Adjusting share of P replaced by As to reach a target maximum zone-centre vibration frequency in MgP4 (P2_1/c)

This search finds the share of P replaced by As that brings the maximum zone-centre vibration frequency of MgP4 (P2_1/c) to 364 cm⁻¹, with a tolerance of 9 cm⁻¹. All runs were done with PET-OMat-S in UPET 0.3.1. Keep in mind that the calculations are available at 12.5, 50, 75 and 100 % and at no other settings.

Run 1 is at 100 % and yields 276 cm⁻¹. We began at the edge of the range of settings, and the value fell short. The search can only continue on the remaining side, and the next candidate is 75 %, giving 361 cm⁻¹. This is acceptably close to the target of 364 cm⁻¹, so the search is complete.